Search over pressure for a chosen volume per atom of Nb3Mo3C4 (P4mm)

Calculations with r2SCAN in VASP 6.6.1 were used to find at which pressure the volume per atom of Nb3Mo3C4 (P4mm) came to 12.19 Å³, within 0.02 Å³. Calculations could be carried out only at 0, 2.5, 5 and 7.5 GPa.

The first run, at 5 GPa, gave 12.09 Å³. 2.5 GPa was tried next and gave 12.19 Å³. It had been chosen because the value was too low and because pressure lowers the volume per atom. With this value inside the tolerance, the search was complete after two runs.